Which of 11 crystals that contain lanthanum has a density of states near the Fermi level of 0.81 states/eV per atom, within 0.03 states/eV per atom? The density of states near the Fermi level is calculated with PBE in VASP 6.6.1, one candidate at a time. From earlier calculations, the mean nearest-neighbour distance is known for every candidate:

| candidate | mean nearest-neighbour distance (Å) |
|---|---|
| LaTm (WC type) | 3.685 |
| La2CdCu2 (Cmmm) | 2.862 |
| CsLaBi (I4/mmm) | 3.633 |
| LaRh2B2C (I4/mmm) | 1.954 |
| La2VCrO6 (P4/mmm) | 2.107 |
| La2GaCu (P4/mmm) | 3.210 |
| NaLaIrO4 (I4mm) | 2.086 |
| LaFe2SbO6 (R3) | 2.008 |
| LaNdCuO4 (I4mm) | 2.192 |
| CaLaRu2O6 (Fm-3m) | 2.139 |
| Li3La (Fm-3m) | 3.234 |

Among crystals that contain lanthanum, a larger mean nearest-neighbour distance has mostly gone with a higher density of states near the Fermi level in earlier results. The search uses this as a guide.

The search begins with NaLaIrO4, which gives 0.53 states/eV per atom.

LaNdCuO4 follows, as its mean nearest-neighbour distance of 2.192 Å is larger and the last result was too low. The result is 0.81 states/eV per atom.

Here the result falls within the tolerance, identifying this crystal as the one looked for.